Which of 14 point defects in crystals that contain tungsten has a defect formation energy of 6.74 eV, within 0.20 eV? The defect formation energy is calculated with r2SCAN in VASP, one candidate at a time.

Values of the maximum shift of a host atom, taken from earlier calculations, are listed for all candidates.

```
candidate	crystal structure	defect	max. shift of a host atom (Å)
WMo3	P4/mmm	W-on-Mo antisite (next to 4 Mo and 4 W), cell of 32 atoms	0.003
TaW2C3	P-6m2	Ta-on-W antisite, cell of 24 atoms	0.036
W2C	P-31m	W interstitial, cell of 28 atoms	1.537
Al10WMo	P312	Al vacancy (site 3 of 5), cell of 35 atoms	0.130
TaWO4	P-42_1m	Ta vacancy, cell of 23 atoms	0.394
WB2	P6_3/mmc	W vacancy, cell of 47 atoms	0.102
W2Si3Ge	P2/m	Si-on-Ge antisite, cell of 24 atoms	0.029
W	bcc	B interstitial, cell of 33 atoms	0.377
TaWMoN3	R3	Mo-on-Ta antisite, cell of 24 atoms	0.046
TiIr2WO8	Cmm2	Ir vacancy (site 2 of 2), cell of 23 atoms	0.315
TaWMoSi6	Cm	W-on-Si antisite (next to 2 Mo, 5 Si and 3 Ta), cell of 27 atoms	0.046
TaWMoP3	P3m1	P vacancy (next to 3 Mo and 3 Ta), cell of 23 atoms	0.110
WTeSe	–	W-on-Se antisite, sheet, cell of 36 atoms	0.129
WMoO6	P4cc	O vacancy (next to 1 Mo), cell of 31 atoms	0.655
```

The choice is guided by earlier results for point defects in crystals that contain tungsten: a larger maximum shift of a host atom usually comes with a higher defect formation energy. The W-on-Se antisite in WTeSe is calculated first and gives 6.10 eV. The value lies below the target, so the Ir vacancy in TiIr2WO8 is chosen for its larger maximum shift of a host atom, 0.315 Å. It yields 0.81 eV. The result for the Ir vacancy in TiIr2WO8 moved away from the target, against the rule of thumb, so maximum shift of a host atom is not all that counts. To raise the result, we choose the W interstitial in W2C, whose maximum shift of a host atom of 1.537 Å is larger. The calculation gives 6.85 eV. That is close enough to the target, and this crystal is the one looked for.